Among 9 crystals that contain cobalt, the search is for a crystal with a density of 4.8 g/cm³, within 0.2 g/cm³, and the candidates are taken one by one and calculated with PBE using Quantum ESPRESSO 7.5.

The table below lists the candidates together with their mean atomic mass, which is already known.

| candidate | structure | mean atomic mass (u) |
|---|---|---|
| TiCoPt2Si4 | Pm | 76 |
| CoRh | WC type | 81 |
| CoSi | P6_3/mmc | 44 |
| CoNi4Si10 | R-3m | 38 |
| CoRu11 | Pmm2 | 98 |
| Co3Cu | I4/mmm | 60 |
| Zn2CoMo | P4/mmm | 71 |
| Co4S5F3 | Imm2 | 38 |
| Al6Co3AgPt2 | P-3m1 | 70 |

For crystals that contain cobalt, earlier results indicate that a higher mean atomic mass mostly comes with a higher density. This relation is used to direct the search.

The first crystal calculated is Zn2CoMo, which gives 8.7 g/cm³. Because the value exceeds the target, CoNi4Si10 is tried next, since its mean atomic mass of 38 u is lower. It returns 4.8 g/cm³. With this result, the crystal in question is identified as the one that was sought, after two runs in total.